The study seeks the strain along [100] under uniaxial stress at which Ag4SiGeS6 (P1) has a uniaxial stress of -0.550 GPa, within 0.080 GPa. We run MACE-MPA-0 in MACE to find it. Runs are available at -2, -1, +1 and +2 % and at no other setting.

The first run, at -1 %, gives -0.392 GPa. The value so far is too high. Since more stretching needs more tensile stress, the search moves to -2 %, which gives -0.790 GPa. No available setting meets the tolerance. The neighbouring settings -2 % and -1 % bracket the target of -0.550 GPa, yet both miss it. Of the two, -1 % comes closest at -0.392 GPa. Linear interpolation places the target at about -1.4 %.